The aim was to find the pressure at which the volume per atom of ZrTiSi2 (Pmmn) reached 15.0 Å³, within 0.1 Å³. This was done with PBEsol calculations in GPAW. Runs were possible at 0, 4, 8 and 12 GPa and at no intermediate or further settings.

At 0 GPa, the first run gave 16.2 Å³. Because pressure lowers the volume per atom, and the value obtained so far was too high, the appropriate next setting was 8 GPa. It gave 15.3 Å³. A linear estimate from the last two runs put the target at about 10.7 GPa, so the next run was made at the nearest available setting, 12 GPa. It gave 15.0 Å³. This met the target within the tolerance, which concluded the search.